Search over biaxial strain in the (100) plane for NaFeO2 (C2/m). Target mean nearest-neighbour distance: 2.141 Å ± 0.001 Å. Method PBE, program GPAW. We can compute at -1, -0.5, 0, +0.5 and +1 %, and at no setting in between.

Starting at 0 %: 2.136 Å.

As stretching a crystal usually moves its atoms apart, a value that is too low calls for a step toward +0.5 %. That run gives 2.141 Å.

This result is close enough to 2.141 Å, and the search ends.